The aim here is to find the biaxial strain in the (010) plane that gives ZnCdHg3Te4Se (Cm) a mean nearest-neighbour distance of 2.724 Å, within 0.001 Å. All runs use AM05, in SIESTA 5.4.2. Runs are available only at 0, +0.8, +1.6 and +2.4 %.

A first run is made at 0 %. The result is 2.707 Å. So far the value is too low. It is known that stretching a crystal usually moves its atoms apart. The search therefore moves to +1.6 %, which gives 2.724 Å. This meets the target of 2.724 Å within the tolerance. The search is complete.